To find which of 12 crystals that contain cadmium has a transverse speed of sound of 2.01 km/s within 0.04 km/s, I calculated the transverse speed of sound for one candidate at a time with PBEsol in VASP.

Previous calculations have already provided the volume per atom of all candidates, as shown here:

| candidate | structure | volume per atom (Å³) |
|---|---|---|
| ZnCdNF | P3m1 | 14.7 |
| MgZnCdTe3 | P6_3mc | 31.8 |
| AlCd | R-3m | 19.0 |
| Mg2CdS3 | I-4m2 | 23.3 |
| MgCd | Pmma | 20.5 |
| LaCdHg2 | Heusler | 24.3 |
| HgCdSe2 | P4/mmm | 22.7 |
| Cd4Te3Se | Cm | 32.7 |
| Cs2CdPbI6 | Fm-3m | 44.6 |
| Cd2TeSe | P3m1 | 31.2 |
| In2CdTe4 | I-4 | 34.5 |
| Mg3CdS4 | P-43m | 23.1 |

A rule of thumb from earlier work on crystals that contain cadmium: where the volume per atom is larger, the transverse speed of sound is mostly lower. This guides the choice here. The first candidate is Cd2TeSe, and its transverse speed of sound comes out at 1.56 km/s. The result is below the target, so I moved to a crystal with a smaller volume per atom, namely MgCd (20.5 Å³). That gives 2.00 km/s. So this crystal is the one, found after two runs.